Among 9 crystals of space group P4/mmm, one with a formation energy of −0.4834 eV/atom to within 0.0600 eV/atom was sought. Candidates were calculated one at a time with PBEsol in SIESTA. The table that follows gives the mean atomic mass of each candidate, known in advance.

```
candidate  mean atomic mass (u)
MnZn2Au                   95.67
HfMoC2                    74.62
Li2AgN                    33.94
CsSn4As3                 104.06
Ge2TeSe                   87.96
MnFeCo6                   58.05
CaSnSO2                   44.57
LuMgNO                    57.32
PtGeTeSe                 118.57
```

In earlier results for crystals of space group P4/mmm, a higher mean atomic mass usually came with a higher formation energy. Candidates were selected with this in mind.

The first candidate is CsSn4As3, with a calculated formation energy of −0.0993 eV/atom.

The value lies above the target. The search therefore moves to Ge2TeSe, whose mean atomic mass of 87.96 u is lower, and obtains −0.1585 eV/atom.

Too high. A crystal with a lower mean atomic mass is chosen, HfMoC2 (74.62 u), and gives −0.4899 eV/atom.

The search thus ends with this crystal, which meets the target within the tolerance.